The question was which of 12 crystals of space group P6_3/mmc would give a linear thermal expansion coefficient at 300 K of 7.03 ×10⁻⁶/K, with a tolerance of 1.00 ×10⁻⁶/K. Candidates were calculated one after the other with PET-OMAD-S in UPET 0.3.1. We started from the bulk modulus of the candidates, which earlier calculations had already provided, as given below.

| candidate | bulk modulus (GPa) |
|---|---|
| BaAgAs | 48.8 |
| RbAuTe | 30.5 |
| Li3Sb | 28.6 |
| BaLiP | 38.8 |
| NaNbSe2 | 65.3 |
| LiZn3 | 65.8 |
| HfAlPd2 | 152.0 |
| InAuO2 | 132.2 |
| GaCuO2 | 162.4 |
| K3Sb | 12.3 |
| Na3Sb | 19.5 |
| SrLiP | 44.7 |

Among crystals of space group P6_3/mmc, earlier results indicated that the linear thermal expansion coefficient at 300 K was mostly smaller where the bulk modulus was higher. The search was guided by this. The first candidate was K3Sb, whose linear thermal expansion coefficient at 300 K came out at 42.88 ×10⁻⁶/K. The result was above the target, and we moved to a higher bulk modulus with GaCuO2 (162.4 GPa), which gave 7.17 ×10⁻⁶/K. With this result close enough to 7.03 ×10⁻⁶/K, the search among the crystals was complete.